Finding the biaxial strain in the (100) plane that gives Ba2ZnN2 (I4/mmm) the mean nearest-neighbour distance we want

For Ba2ZnN2 (I4/mmm), we look for the biaxial strain in the (100) plane that brings the mean nearest-neighbour distance to 2.1436 Å, within 0.0020 Å. Each run uses MACE-MPA-0 in MACE 0.3.16. The settings we can actually compute are -3, -2, -1 and 0 %, and that is the full list.

The first run, at 0 %, gives 2.1573 Å. Right now we are too high. Here the physics helps: stretching a crystal usually moves its atoms apart. That points us to −2 %, which gives 2.1294 Å. Fitting a straight line to the last two results, we land at roughly −1.0 %. The closest setting is −1 %, and there we get 2.1435 Å. With 2.1435 Å at −1 %, we meet the target of 2.1436 Å and stop.